**Matching a desired mean nearest-neighbour distance among crystals that contain iron**

Which of 10 crystals that contain iron has a mean nearest-neighbour distance of 2.185 Å, within 0.030 Å? To find out, the mean nearest-neighbour distance is calculated with PET-OMat-S in UPET, one candidate at a time.

The table below lists the mean atomic mass of each candidate, which is already known.

\begin{tabular}{lrr}
\hline
candidate & structure & mean atomic mass (u) \\
\hline
K3NaFeCl6 & R-3m & 37.2 \\
GaFe3P & Pm-3m & 53.6 \\
Mn2Fe3Co & P3m1 & 56.1 \\
FeSi & zinc blende & 42.0 \\
SrLaFeO4 & Cmcm & 49.5 \\
CrFeB8 & C2/m & 19.4 \\
Cr5Fe & Cmmm & 52.6 \\
FeCoB2 & Amm2 & 34.1 \\
Fe2P & P4/nmm & 47.6 \\
FeNi3Pt4 & P-4m2 & 126.5 \\
\hline
\end{tabular}

For crystals that contain iron, previous calculations show that those with a higher mean atomic mass usually also have a larger mean nearest-neighbour distance, and the search makes use of this trend.

The calculation begins with GaFe3P and returns 2.256 Å. Since the value is above the target, the search moves to a crystal with a lower mean atomic mass, namely Fe2P (47.6 u), which gives 2.195 Å. That falls inside the tolerance, so this is the crystal the search set out to find.